Finding the biaxial strain in the (100) plane that gives CoNi2S4 (spinel) a chosen strain normal to the plane

We want the biaxial strain in the (100) plane at which CoNi2S4 (spinel) has a strain normal to the plane of 0.85 %, within 0.20 %. To find it, runs are made with PBE in GPAW. A run may be requested at -2, -1, +1 and +2 %, but not at any other setting.

We begin at +2 %, which gives −1.87 %. So far the result is too low. Given that a crystal that is stretched in a plane usually gets thinner across it, the setting on the side indicated is −1 %, and it yields 0.98 %.

That is close enough to the target to count, and the search ends here. If we interpolate between the runs, the value of exactly 0.85 % corresponds to about −0.86 %.